Which of 11 films that contain silicon reaches a work function of 4.637 eV, within 0.040 eV? PBE calculations in the unnamed plane-wave code test one candidate at a time. Earlier calculations already provide the mean nearest-neighbour distances of the candidates, shown here:

\begin{tabular}{lrrr}
\hline
candidate & crystal structure & film & mean nearest-neighbour distance (Å) \\
\hline
Ta6SiC5(100) & C2/m & 9.7 Å & 2.171 \\
PtSi(010) & Pnma & 3.6 Å & 2.449 \\
WSiSn(0001) & – & 9 Å, Sn at the surface & 2.519 \\
NiMoSi(110) & half-Heusler & 5.9 Å & 2.377 \\
ZrVW2Si4(010) & – & 10 Å, V at the surface & 2.484 \\
NiPdSi2(010) & Pmc2\_1 & 11.9 Å & 2.349 \\
Ru2SiGe(100) & P2\_1 & 9.6 Å & 2.450 \\
CaZrSi2(010) & Amm2 & 10.2 Å & 2.640 \\
Mo2SiGe(100) & P2\_1 & 4.9 Å & 2.466 \\
TiNbSiGe(010) & Cm & 3.6 Å & 2.556 \\
ZrHfSi2(010) & Pmc2\_1 & 10.6 Å & 2.574 \\
\hline
\end{tabular}

Earlier results for films that contain silicon show that a larger mean nearest-neighbour distance mostly goes with a smaller work function, which guides the choice.

Starting with PtSi(010), the calculated work function is 5.033 eV. The result is too high. Next comes ZrHfSi2(010), whose mean nearest-neighbour distance is larger (2.574 Å). It gives 3.861 eV. A straight line through the last two results puts the target at a mean nearest-neighbour distance of about 2.491 Å. Of those left, ZrVW2Si4(010) comes nearest (2.484 Å) and gives 4.207 eV. Since the result falls short of the target, the next candidate is chosen with a smaller mean nearest-neighbour distance. This is Ru2SiGe(100), with a mean nearest-neighbour distance of 2.450 Å, and its calculation yields 4.582 eV. Outcome: none. By the search rule and the results so far, the mean nearest-neighbour distance should lie between 2.449 Å and 2.450 Å. No remaining candidate has a mean nearest-neighbour distance in that interval. The nearest value came from Ru2SiGe(100) (4.582 eV).